Finding the biaxial strain in the (001) plane that gives PbTiO3 (P4mm) the wanted mean nearest-neighbour distance

We look for the biaxial strain in the (001) plane that gives PbTiO3 (P4mm) a mean nearest-neighbour distance of 2.001 Å, within 0.002 Å. Each run is an SCAN calculation in VASP. You can run the calculation at -3, 0, +1.5 and +3 %, but at no other setting.

First we calculate at +3 %. This gives 2.026 Å. So far the result is too high. We use a known fact here: stretching a crystal usually moves its atoms apart. This points to +1.5 %, which gives 2.015 Å. We draw a straight line through the last two results. It meets the target at about -0.4 %. We run at 0 %, the closest setting we have, and get 2.002 Å. This lies within the tolerance. The search took three runs.